For InAs (zinc blende) I look for the thickness of a film with (110) faces that brings the minimum direct gap to 0.29 eV, give or take 0.03 eV, using PBE in GPAW. The settings available to me are 6.6, 10.9, 15.3 and 19.7 Å, and no others.

The first setting I try is 10.9 Å. Result: 0.58 eV. Too high, and the direction is unknown after one run. Second run at 19.7 Å: 0.27 eV. This is close enough to 0.29 eV, and the search ends.